Which biaxial strain in the (0001) plane gives BN (P6_3/mmc) a minimum direct gap of 4.97 eV, within 0.03 eV, is determined here by calculations with HSE06@PBE in GPAW. The crystal structures had been relaxed with rev-vdW-DF2 before these calculations. Runs could be performed at -3, -1.5, 0, +1.5 and +3 % and at no other settings.

Starting at 0 %, the value obtained is 4.84 eV. Too low as it stands, the result leaves the direction open, so the next run is placed at -1.5 %. It gives 4.97 eV. The result falls within the tolerance, which concluded the search.